The task is to set the biaxial strain in the (0001) plane so that the strain normal to the plane of Y2AlInN4 (P3m1) is −1.092 %, give or take 0.100 %. We use CHGNet 0.3.0 calculations in the chgnet package. Only the following settings are possible for the runs: -1, -0.5, +0.5 and +1 %.

The first run is at −0.5 %. It gives 0.544 %. It is known that a crystal that is stretched in a plane usually gets thinner across it. The current value is too high, so the next setting was +0.5 %. This run gave −0.458 %. The last two runs give a linear estimate of about +1.13 %. The nearest available setting is +1 %. It gives −1.058 %. This result is within the tolerance. The search took three runs in total.